The question here is at which biaxial strain in the (010) plane the minimum direct gap of ZnBeTeSe (Pmm2) reaches 1.37 eV, within 0.02 eV. Calculations with PBEsol in GPAW are used to answer it. These calculations start from structures previously relaxed with r2SCAN. Calculations are available only at the following settings: -3, -2, -1 and 0 %.

A first calculation at 0 % yields 1.46 eV. Starting at the limit of the range, the first run gave too high a value. The remaining settings all lie on one side of it. Of these, -2 % comes next. Its run gives 1.27 eV. A linear estimate from the last two points puts the target near -0.9 %, so we run at -1 %, the closest setting, and obtain 1.38 eV. That is close enough to the target of 1.37 eV, and the search stops.